At which biaxial strain in the (0001) plane does the mean nearest-neighbour distance of Si3GeC4 (P3m1) reach 1.8859 Å? We allow a tolerance of 0.0007 Å and find the answer with r2SCAN calculations in VASP. To answer this, we work with a short list of settings: -1.5, -1, -0.5 and 0 %. No other settings can be used for the runs.

To start, we run the calculation at 0 %. It gives 1.8936 Å.
Let us use what we know from physics. The current value is too high, and stretching a crystal usually moves its atoms apart. That points us toward -0.5 %, and the calculation gives 1.8907 Å.
A linear estimate from the last two runs puts the target at about -1.33 %. The nearest setting we can use is -1.5 %, which gives 1.8801 Å.
The last two runs define a straight line, and that line reaches the target near -0.95 %. The closest setting on offer is -1 %. It gives 1.8859 Å.
This is close enough to the target of 1.8859 Å, so the search ends after four runs.